Goal: find which of 14 films with (11-20) faces has a surface energy of 0.600 J/m², within 0.030 J/m². The surface energy is calculated for one candidate at a time with SevenNet-0+D3(BJ) in SevenNet. From earlier calculations, mean nearest-neighbour distance for each candidate is as follows.

| candidate | crystal structure | film | mean nearest-neighbour distance (Å) |
|---|---|---|---|
| Al5As2P3(11-20) | R3m | 5.9 Å | 2.35 |
| LiNbO3(11-20) | R3c | 5.2 Å | 1.88 |
| AlGa2Sb3(11-20) | P3m1 | 8.6 Å | 2.64 |
| Cs2O(11-20) | R-3m | 18.6 Å | 2.74 |
| NaRhO2(11-20) | R-3m | 4.7 Å | 2.09 |
| LiBiO3(11-20) | R-3c | 5.5 Å | 1.99 |
| GaAlP2(11-20) | P3m1 | 7.7 Å | 2.33 |
| Ga5As3P2(11-20) | R3m | 3.9 Å | 2.38 |
| BaCaS2(11-20) | R-3m | 4.2 Å | 2.73 |
| ZnCdSe2(11-20) | P3m1 | 8.3 Å | 2.48 |
| Mg2ZnCdS4(11-20) | P3m1 | 6.0 Å | 2.37 |
| AlGa3Sb2As2(11-20) | P3m1 | 8.4 Å | 2.50 |
| Al2AsP(11-20) | P3m1 | 3.9 Å | 2.36 |
| CaIn2P2(11-20) | P6_3/mmc | 4.0 Å | 2.58 |

Guide for the choice: in earlier results for films with (11-20) faces, mean nearest-neighbour distance and surface energy mostly move in opposite directions, a larger mean nearest-neighbour distance with a lower surface energy.

The search begins with NaRhO2(11-20), whose surface energy is 1.587 J/m².

That is too high, so the next candidate should have a larger mean nearest-neighbour distance: Cs2O(11-20), with 2.74 Å, which gives 0.302 J/m².

A straight line through the last two results puts the target at a mean nearest-neighbour distance of about 2.59 Å. Of those left, CaIn2P2(11-20) comes nearest (2.58 Å) and gives 0.843 J/m².

The last two results give a linear estimate of about 2.65 Å for the mean nearest-neighbour distance. Among the remaining crystals AlGa2Sb3(11-20) is closest, at 2.64 Å. It gives 0.604 J/m².

That matches the target of 0.600 J/m² within the tolerance. Search done after four runs.